Screening crystals that contain hafnium by formation energy

Which of 8 crystals that contain hafnium has a formation energy of -1.671 eV/atom, within 0.090 eV/atom? We calculated the formation energy one candidate at a time with PBEsol in VASP 6.6.1. For each candidate the mean atomic mass was known beforehand, as the table shows.

```
candidate,structure,mean atomic mass (u)
HfMoSi4,Cmme,64
Zr2HfSnS2O6,Fmm2,53
SrHf2PbS6,Amm2,84
Hf4Zn3SnO12,Im-3,61
Hf3Ti2MoN6,Pm,68
HfTa2NbMo4,P4/mmm,127
HfTiO4,I-4m2,48
ZrHf3Si4,Pmmm,92
```

In earlier results for crystals that contain hafnium, the formation energy was mostly higher where the mean atomic mass was higher. The search uses this as a guide. The search began with HfTiO4, with a result of -3.382 eV/atom. This is too low, so we turned to a crystal with a higher mean atomic mass: ZrHf3Si4, whose mean atomic mass is 92 u, gives -0.565 eV/atom. Joining the last two results by a straight line suggests a mean atomic mass of roughly 75 u. The closest remaining candidate is Hf3Ti2MoN6, at 68 u, which yields -1.703 eV/atom. This is within the tolerance, so the crystal sought has been found after three runs.